Shortest interatomic distance of GeSb2Te4 (R-3m) as a function of pressure

We look for the pressure that brings the shortest interatomic distance of GeSb2Te4 (R-3m) to 2.883 Å (tolerance 0.009 Å), calculating with PBE+D3(BJ) in the unnamed code. Runs are restricted to -1, 0, 0.3, 0.7, 1.5, 3, 5, 7.5 and 10 GPa, and no other settings can be requested.

The search begins at 0 GPa, with a result of 2.965 Å. Pressure usually brings the atoms closer together. With the value so far too high, the search continues at 0.7 GPa, which yields 2.951 Å.

A linear estimate from the last two points puts the target near 4.10 GPa. We run at 5 GPa, the closest setting, and get 2.883 Å. This matches the target of 2.883 Å within tolerance. The search stops after three runs.